Reaching a chosen volume per atom in VB2 (P6/mmm) by adjusting the share of V replaced by Nb

For VB2 (P6/mmm), the share of V replaced by Nb giving a volume per atom of 8.2 Å³ within 0.1 Å³ is sought through PBEsol calculations in GPAW 26.7.0. The accessible settings are limited to 0, 33.3, 66.7 and 100 %.

A first calculation at 66.7 % returns 8.7 Å³.

The value exceeds the target. Since a single run gives no direction, we try 33.3 % next, obtaining 8.2 Å³.

Agreement with the target of 8.2 Å³ is within the tolerance, which concludes the search after two runs.